We search 11 point defects in crystals that contain sulfur for one with a substitution energy of 1.745 eV to within 0.100 eV, computing each candidate in turn with r2SCAN in VASP. The table lists the change in volume per atom for every candidate, taken from previous calculations.

```
candidate,crystal structure,defect,change in volume (%)
MnS,R-3m,"Sb-doped, cell of 28 atoms",2.552
Zn3Cd3SeS5,Cm,"Li-doped, cell of 24 atoms",-0.380
YS,rock salt,"Te-doped, cell of 32 atoms",2.550
Zr2CS,P6_3/mmc,"Hf-doped, cell of 32 atoms",-0.286
PbS,rock salt,"Se-doped, cell of 32 atoms",0.659
Zr2Sn2Se3S5,Cm,"Cl-doped, cell of 24 atoms",1.594
ZnGaPS,R3m,"As-doped, cell of 28 atoms",0.860
GaCd2CuS4,I-42m,"Ag-doped, cell of 40 atoms",1.437
GaCuS2,R-3m,"Hg-doped, cell of 28 atoms",2.259
Cu2HgSiS4,Pmn2_1,"Ga-doped, cell of 32 atoms",-0.489
ZnAg2SnS4,I-4,"Pb-doped, cell of 32 atoms",0.810
```

For point defects in crystals that contain sulfur, a higher substitution energy has mostly been found together with a larger change in volume per atom, and the selection relies on this. We start with Sb-doped MnS, which gives 3.759 eV. This is too high, so a crystal with a smaller change in volume per atom follows: Pb-doped ZnAg2SnS4, with 0.810 %. It gives 1.036 eV. A linear estimate from the last two results places the target near a change in volume per atom of 1.264 %. The closest remaining candidate, Ag-doped GaCd2CuS4 at 1.437 %, yields 0.185 eV. The rule of thumb fails for Ag-doped GaCd2CuS4, whose result moved away from the target. The change in volume per atom alone does not decide the outcome. To raise the result, the search moves to a larger change in volume per atom with Te-doped YS (2.550 %), which gives 2.161 eV. The last two results, joined by a straight line, point to a change in volume per atom of roughly 2.316 %. Hg-doped GaCuS2, with 2.259 %, is nearest among those left and returns 1.688 eV. This is the crystal sought, and the search ends after five runs.